**Matching a wanted volume per atom within crystals that contain oxygen**

Which of 12 crystals that contain oxygen has a volume per atom of 12.662 Å³, within 0.200 Å³? The volume per atom is computed one candidate at a time with PET-OMat-S in UPET.

Each candidate's mean atomic mass is known in advance:

```
candidate	structure	mean atomic mass (u)
TiVO4	Pnc2	27
Mg2GeSnO6	Cm	34
LaInO3	Pnma	60
Lu2VAsO8	I-4m2	50
WSnO5	Amm2	55
Li2FeCoO4	R-3m	24
LaFeO3	Pnma	49
LaFe2SbO6	R3	47
AgNbO3	R-3	50
ZrTiO4	Pnc2	34
Gd2O3	P-3m1	72
MgPb2TeO6	Fm-3m	66
```

Earlier results for crystals that contain oxygen show that a higher mean atomic mass mostly goes with a larger volume per atom, which guides the choice here.

AgNbO3 goes first and gives a volume per atom of 14.117 Å³. Since the value is too high, the next candidate is Mg2GeSnO6, whose mean atomic mass is lower (34 u). Result: 12.246 Å³. Fell short. Next, LaFe2SbO6, whose mean atomic mass is higher at 47 u, gives 12.747 Å³. So this one matches 12.662 Å³, and the search ends here.